Using GPAW with PBEsol, we determine the biaxial strain in the (0001) plane at which the mean nearest-neighbour distance of ZnSe (wurtzite) comes to 2.4250 Å, allowing a tolerance of 0.0010 Å. Runs are limited to -1, 0, +1 and +2 %, and no intermediate settings are available.

At 0 %, the starting point, the result is 2.4375 Å.

So far the value is too high. It is known that stretching a crystal usually moves its atoms apart. The search therefore moves to -1 %, which gives 2.4245 Å.

With this, the target of 2.4250 Å is met within the tolerance, and the search stops here.